Question: at which biaxial strain in the plane normal to [001] does the pressure of MgTe (wurtzite) reach 0.68 GPa, within 0.05 GPa? Answered by calculations with LDA in the unnamed code. Runs can be set up at -3, -2.4, -1.8, -1.2 and -0.6 %. Intermediate settings are not possible.

Initial setting -3 %. Result: 1.32 GPa. Current value: too high. Since stretching a crystal lowers the pressure in it, the next setting is -2.4 %. Result: 1.05 GPa. A linear estimate gives about -1.58 %. Run at -1.8 %, nearest possible: 0.78 GPa. Not yet far enough. Continuing in the same direction to -1.2 % gives 0.51 GPa. The target 0.68 GPa falls between the results of the neighbouring settings -1.8 % and -1.2 %. Neither is within tolerance. Best available: -1.8 %, 0.78 GPa. By linear interpolation the target would be reached near -1.58 %.